To find the crystal among 12 crystals that contain magnesium whose Fermi velocity is 2.746 ×10⁵ m/s, within 0.400 ×10⁵ m/s, the candidates were calculated one by one with VASP 6.6.1 at the AM05 level.

The following table summarises the mean nearest-neighbour distance of each candidate as known from earlier calculations.

\begin{tabular}{lr}
\hline
candidate & mean nearest-neighbour distance (Å) \\
\hline
MgPtSb (half-Heusler) & 2.7153 \\
MgInNi2 (Heusler) & 2.6410 \\
LiMgSn (half-Heusler) & 2.7630 \\
MgAgSb (half-Heusler) & 2.8035 \\
MgAuSb (half-Heusler) & 2.7926 \\
Mg3Au (P-6m2) & 2.8707 \\
MgCuO2 (P-6m2) & 2.0179 \\
LiMgSb (half-Heusler) & 2.7366 \\
MgCu (CsCl type) & 2.7017 \\
MgCuSe2 (P3m1) & 2.4252 \\
MgAg (CsCl type) & 2.8482 \\
MgIn (P4/mmm) & 3.1446 \\
\hline
\end{tabular}

Earlier results for crystals that contain magnesium show that those with a larger mean nearest-neighbour distance mostly also have a higher Fermi velocity, and this trend was used to guide the choice of candidates.

Starting with MgCu, the Fermi velocity comes out as 11.641 ×10⁵ m/s.

The result is too high, which points to a smaller mean nearest-neighbour distance. The next candidate is therefore MgCuO2, with a mean nearest-neighbour distance of 2.0179 Å, and it gives 2.834 ×10⁵ m/s.

This value is sufficiently close to the target, so this crystal is the one the search was aiming for.